For BaSrSb4O12 (P2/m), the strain along [100] under uniaxial stress is sought at which the volume per atom comes to 15.814 Å³ (within 0.006 Å³). The runs use MACE-MPA-0 in MACE. Only the settings 0, +0.75, +1.5 and +2.25 % are available for runs.

The first run, at 0 %, gives 15.735 Å³. +1.5 % is chosen next, because the value is too low and stretching a crystal usually gives it more volume. It gives 15.816 Å³.

This lies within the tolerance of the target, so no further run is needed. Total: two runs. By interpolation, the setting for exactly 15.814 Å³ is about +1.463 %.